Which of 10 crystals of space group Fm-3m has an effective electron mass of 0.456 mₑ, within 0.030 mₑ? To answer this, the effective electron mass is calculated with PBEsol in VASP for one candidate after another.

Previous calculations provide the minimum direct gap for all candidates, summarised here.

| candidate | minimum direct gap (eV) |
|---|---|
| K2InAgF6 | 1.4 |
| Ca6ZrO8 | 4.0 |
| Na6Se2ClO8F | 3.8 |
| Ca6HfO8 | 4.1 |
| Cs2TiCl6 | 2.3 |
| LiSbF6 | 4.8 |
| NaTlCl3 | 1.2 |
| Na6CdI8 | 2.5 |
| Ba2CaTeO6 | 3.3 |
| Na6I3N | 0.7 |

For crystals of space group Fm-3m, earlier results indicate that the effective electron mass is mostly larger where the minimum direct gap is larger. The choice of candidates follows this trend.

First, Ca6ZrO8 is calculated, giving 0.707 mₑ. The result is above the target. We therefore move to a crystal with a smaller minimum direct gap, namely Ba2CaTeO6 (3.3 eV), which gives 0.458 mₑ. The result lies within the tolerance, which makes this the crystal the search set out to find.